# Screening of crystals of space group P-4m2 for a target elastic constant C12

One of 12 crystals of space group P-4m2 is to be identified whose elastic constant C12 comes to 58.52 GPa, within 0.70 GPa. The candidates are calculated in turn with r2SCAN in VASP.

Values of the formation energy are available for every candidate from prior calculations. They are given in the table.

```
candidate    formation energy (eV/atom)
Al2GaInSb4                        −0.24
MgHgSe2                           −0.85
HgCdSe2                           −0.49
Hg4Te3Se                          −0.20
AlGaIn2Sb4                        −0.23
Al2SbAs                           −0.41
KMgScN2                           −1.00
Al3CuAs2Se2                       −0.69
Si2GeSn                            0.12
MgHgS2                            −0.92
In2AsP                            −0.38
SiGe2Sn                            0.07
```

The selection relies on a trend found earlier for crystals of space group P-4m2: a higher formation energy mostly accompanies a lower elastic constant C12. Starting with MgHgSe2, one obtains 30.78 GPa. This is too low, so a crystal with a lower formation energy is taken next: KMgScN2, with a formation energy of −1.00 eV/atom. It gives 58.23 GPa. The crystal thus meets the target of 58.52 GPa, and no further candidate is examined.